Below, 17 films that contain nitrogen are examined one at a time until one has a minimum direct gap within 0.10 eV of 1.01 eV. Each minimum direct gap is calculated with PBEsol in VASP. Earlier calculations give the mean nearest-neighbour distance for every candidate, as shown in the following table.

| candidate | crystal structure | film | mean nearest-neighbour distance (Å) |
|---|---|---|---|
| KSeCN(010) | Pbcm | 6.7 Å | 1.728 |
| TaNO(110) | C2/m | 7.4 Å | 1.897 |
| In2B2P3N(11-20) | – | 7 Å, N at the surface | 1.896 |
| Al2In3As4N(010) | R3m | 6.0 Å | 2.386 |
| NaLiAsPN4(100) | I-4 | 9.9 Å | 1.788 |
| InN(10-10) | wurtzite | 12.3 Å | 2.110 |
| CsCNO(010) | Pnma | 9.6 Å | 1.675 |
| GaN(001) | rock salt | 12.7 Å | 2.095 |
| GaInAsN(11-20) | P3m1 | 7.2 Å | 2.145 |
| Ga2PN(11-20) | R3m | 5.3 Å | 2.008 |
| Y2Al3Ga5N10(11-20) | – | 8 Å, Y at the surface | 1.919 |
| YSc2InN4(010) | C2/m | 6.6 Å | 2.109 |
| Al2PN(11-20) | P3m1 | 6.9 Å | 1.964 |
| Zr2N2O(001) | – | 8 Å, O at the surface | 2.036 |
| CuSi2N3(110) | Cmc2_1 | 14.2 Å | 1.745 |
| ScAlN2(010) | Cm | 5.1 Å | 1.896 |
| CdSiN2(11-20) | R3m | 6.3 Å | 1.810 |

In earlier results for films that contain nitrogen, the minimum direct gap was mostly smaller when the mean nearest-neighbour distance was larger. The next candidate is chosen with this in mind. The first candidate is KSeCN(010), whose minimum direct gap comes out at 3.82 eV. The result lies above the target, so the search moves to a larger mean nearest-neighbour distance. InN(10-10), at 2.110 Å, gives 0.22 eV. A straight line through the two latest results meets the target at a mean nearest-neighbour distance of about 2.026 Å, so the next candidate is Zr2N2O(001), at 2.036 Å. It yields 2.02 eV. A linear estimate from the last two results points to a mean nearest-neighbour distance of about 2.078 Å. The closest candidate left is GaN(001), at 2.095 Å. It gives 1.64 eV. The value is too high, which points to a larger mean nearest-neighbour distance. The next choice, YSc2InN4(010) at 2.109 Å, yields 1.06 eV. This is the crystal we were looking for, and the search ends here.